Among 13 crystals that contain potassium, one with a band gap of 3.6 eV, within 0.2 eV, was sought. Each candidate was calculated in turn with WC in Elk. Before these calculations, the structures had been relaxed with PBE.

Known values of the mean atomic mass for the candidates were as follows:

| candidate | structure | mean atomic mass (u) |
|---|---|---|
| KCaF3 | cubic perovskite | 27.2 |
| KMgF3 | cubic perovskite | 24.1 |
| K2Ca2SbAs | P4mm | 59.2 |
| KTaO3 | Amm2 | 53.6 |
| KZnF3 | cubic perovskite | 32.3 |
| KNbO3 | P4mm | 36.0 |
| K2SeBr6 | Fm-3m | 70.7 |
| KCdF3 | cubic perovskite | 41.7 |
| KBiO2 | R-3m | 70.0 |
| KI | NiAs type | 83.0 |
| KNbO3 | R3m | 36.0 |
| K2Ca2AsP | P4mm | 44.0 |
| K3SI | R3 | 55.3 |

Earlier results for crystals that contain potassium showed that those with a higher mean atomic mass mostly had a smaller band gap. This guided the choice of candidates.

For KCdF3, the first candidate, the band gap came out as 3.0 eV.

Too low, so the search moved to a lower mean atomic mass, choosing KNbO3 (R3m) at 36.0 u. It gave 2.4 eV.

Against the rule of thumb, KNbO3 (R3m) took the result further from the target. The mean atomic mass was clearly not the only factor, and the search continued. Being too low, the result pointed to a lower mean atomic mass. KCaF3 (27.2 u) was calculated next and gave 6.2 eV.

A straight line through the last two results put the target at a mean atomic mass of about 33.2 u. Of the candidates left, KZnF3 came nearest, at 32.3 u, and gave 3.6 eV.

Its result matched 3.6 eV within the tolerance, which made it the crystal looked for.